This search covers 9 crystals that contain silicon. The target is a maximum zone-centre phonon frequency without LO shift of 323 cm⁻¹, within 20 cm⁻¹, and each candidate gets its own PET-MAD-S 1.6 run in UPET.

Earlier calculations give the volume per atom of each candidate. They are listed below.

```
candidate  structure  volume per atom (Å³)
ZrTiSiGe        Pmm2                 17.12
NaAlSi        P4/nmm                 20.61
SrMgSi         P-6m2                 27.94
Ti3NbSi4        Pmmm                 14.80
ZrTaSiGe        Pmm2                 17.47
HfSiSe        P4/nmm                 18.45
HfSiO4          Cmmm                 10.10
InSiP            R3m                 23.73
Hf3Si4N7        Immm                  9.81
```

We use a trend from earlier results for crystals that contain silicon: where the volume per atom is larger, the maximum zone-centre phonon frequency without LO shift is mostly lower. For InSiP, the first candidate, the maximum zone-centre phonon frequency without LO shift is 465 cm⁻¹. Above target. SrMgSi has a larger volume per atom, 27.94 Å³, and gives 335 cm⁻¹. That matches 323 cm⁻¹. The search ends after two runs.